### Crystals of three elements screened for a given maximum zone-centre phonon frequency without LO shift

Calculations with PET-OMat-S in UPET 0.3.1 were run one candidate at a time to find which of 14 crystals of three elements had a maximum zone-centre phonon frequency without LO shift of 318 cm⁻¹, within 20 cm⁻¹. Earlier calculations had given the mean nearest-neighbour distance for every candidate. The values were as follows.

| candidate | mean nearest-neighbour distance (Å) |
|---|---|
| GaBi3Br3 (Pm-3m) | 3.079 |
| Co7Au2Sn3 (P3m1) | 2.555 |
| Sc2AlAg5 (R-3m) | 2.834 |
| Ca4Sb2O (I4/mmm) | 2.696 |
| Hg2TeS (P4/mmm) | 2.922 |
| Zn3Pt3Sn2 (Pm) | 2.668 |
| HfNiSi2 (Pmn2_1) | 2.466 |
| SrV2C2 (P4mm) | 2.115 |
| CdGeN2 (R-3m) | 1.885 |
| In4SbP3 (P3m1) | 2.614 |
| Al4SbAs3 (Amm2) | 2.510 |
| CuPtMo2 (P4mm) | 2.648 |
| Li7VO6 (R3) | 1.909 |
| CaFe2P2 (I4/mmm) | 2.367 |

The choice of the next candidate followed earlier results for crystals of three elements, in which a larger mean nearest-neighbour distance was mostly accompanied by a lower maximum zone-centre phonon frequency without LO shift.

We started with CdGeN2, which gave 872 cm⁻¹.

The result was above the target, and we moved to a larger mean nearest-neighbour distance with Ca4Sb2O (2.696 Å), which gave 324 cm⁻¹.

This crystal met the requirement, and no further candidates were checked.